This study searches for the share of Mg replaced by Cd that brings the maximum zone-centre vibration frequency of MgAg (CsCl type) to 158 cm⁻¹, to within 5 cm⁻¹, using PBEsol calculations in VASP. Only the settings 0, 25, 50, 75 and 100 % were available for the runs.

We start at 25 %, where the calculation yields 253 cm⁻¹. The result exceeds the target, and one run is not enough to tell which way to go. At 0 %, the second run yields 255 cm⁻¹. The result moved away from the target, and the search turns to 50 %, on the opposite side, which yields 230 cm⁻¹. The last step brought the value closer but not far enough, so 75 % is tried next, with a result of 220 cm⁻¹. Since the change was in the right direction but too small, the next calculation goes further, to 100 %, and gives 160 cm⁻¹. The value is close enough to the target, and the search ends after five runs.